Candidates from crystals of four elements with a required longitudinal speed of sound

Among 12 crystals of four elements, one with a longitudinal speed of sound of 4.50 km/s (tolerance 0.10 km/s) is sought. Candidates are calculated one after the other with PET-OMAD-S+D3(BJ) in UPET. For all candidates, the mean atomic mass is known in advance. The values are as follows.

| candidate | mean atomic mass (u) |
|---|---|
| GaBiSO6 (P312) | 45.20 |
| MgZn5Al4N8 (C2) | 31.73 |
| Mg3Bi2S2Cl8 (C2/m) | 55.91 |
| AlGa3SbAs3 (Amm2) | 72.83 |
| In2Cu2SeS3 (C2) | 66.49 |
| Al3In5P4N4 (P3m1) | 52.19 |
| GaInBN3 (Cm) | 39.56 |
| Y2Sc2AlN5 (R3m) | 36.47 |
| Al2BSb2As (I-4m2) | 63.87 |
| Ga6SbAsP4 (Cm) | 61.58 |
| SrCaPBr (P4/mmm) | 59.64 |
| Zn2Cd2Te3Se (C2) | 102.17 |

Since earlier results for crystals of four elements show that a higher mean atomic mass mostly goes with a lower longitudinal speed of sound, the mean atomic mass serves as a guide in this search. For Al3In5P4N4, the first crystal calculated, the result is 5.51 km/s. To bring the value down, we go to a higher mean atomic mass. The candidate In2Cu2SeS3, at 66.49 u, gives 4.43 km/s. The search is complete after two runs, with this crystal as the result.